**Which of the crystals that contain rhenium has the wanted density?**

The search covers 15 crystals that contain rhenium, looking for a density of 4.2 g/cm³ within 0.2 g/cm³. I calculated the density for one candidate at a time, with r2SCAN+rVV10 in VASP. Before starting, we already had the mean atomic mass for all candidates, given in the following table.

| candidate | structure | mean atomic mass (u) |
|---|---|---|
| ReW2MoSe8 | Pmm2 | 107 |
| NbReTe3S | P3m1 | 116 |
| ReWSe2S2 | P3m1 | 99 |
| ReNCl4 | I4 | 57 |
| ReMoSe4 | C2/m | 100 |
| NbReTe4 | P-6m2 | 132 |
| NaReO4 | I4_1/amd | 46 |
| CrReO6 | P4mm | 42 |
| Re2Cl5O4 | P1 | 56 |
| ReTeS | P-6m2 | 115 |
| PtReS4 | C2/m | 85 |
| Ta2ReMoP4 | Pmm2 | 96 |
| ReWTe2S2 | P-6m2 | 115 |
| ReWSeS3 | P3m1 | 91 |
| ZrReTe2S2 | P-6m2 | 99 |

Earlier results for crystals that contain rhenium show that those with a higher mean atomic mass mostly have a higher density. That gives a sensible way to choose which candidate to try. The first candidate is ZrReTe2S2, and its density comes out at 7.2 g/cm³. The result is above the target. I therefore moved to a crystal with a lower mean atomic mass, namely ReNCl4 (57 u), which gives 4.2 g/cm³. This crystal is the answer, since its result is within the tolerance of the target.